The question was what biaxial strain in the (010) plane brings the mean nearest-neighbour distance of ZnHgS2 (Cm) to 2.398 Å, give or take 0.002 Å. I searched for the answer with Stillinger-Weber in LAMMPS. Of all the settings, only -1.5, -0.75, 0, +0.75 and +1.5 % are open to me for runs.

Starting at 0 %, I got a value of 2.408 Å.

The value so far was too high. Since stretching a crystal usually moves its atoms apart, I knew which side to go to, and the next run at -0.75 % gave 2.399 Å. This is close enough to 2.398 Å, and the search ended with that run.